Calculations with rVV10+SOC in the unnamed code are used to determine the share of Pb replaced by Sn at which PbTe (rock salt) has a lattice parameter a of 6.5601 Å, to within 0.0070 Å. Calculations are available only at the following settings: 0, 25, 50, 75 and 100 %.

A first calculation at 100 % gives a value of 6.4585 Å. With the extreme setting already giving too low a value, the search can only proceed in one direction. The next run therefore uses 50 %, and the value it gives is 6.5273 Å. From a linear estimate based on the last two runs, the target should lie near 26 %. A run at the nearest available setting, 25 %, gives 6.5585 Å. This meets the target of 6.5601 Å within the tolerance, which concludes the search after three runs.